Among 9 crystals that contain germanium, a crystal with a minimum direct gap of 1.87 eV within 0.08 eV is sought. The minimum direct gap is obtained for one candidate after another from PBEsol calculations in PySCF. The crystal structures used here had previously been relaxed with r2SCAN.

Each candidate is listed below together with its known mean atomic mass.

```
candidate           structure  mean atomic mass (u)
GeC                      R-3m                  42.3
Li2MoGeO6                 R-3                  27.8
SiGe                     Pmma                  50.4
Si3Ge                    P3m1                  39.2
YTaSiGeO8               I-4m2                  41.5
Si7Ge                      Pm                  33.7
CsGeBr3      cubic perovskite                  89.1
Ge2Sn2Te3Se                Cm                 105.6
SiGe              zinc blende                  50.4
```

The selection relies on a trend seen in earlier results for crystals that contain germanium: those with a higher mean atomic mass mostly have a smaller minimum direct gap. The first candidate is SiGe (zinc blende), whose minimum direct gap comes out as 1.63 eV. The result lies below the target, so GeC is taken next because of its lower mean atomic mass of 42.3 u. It gives 1.92 eV. The crystal sought has thus been found after two runs.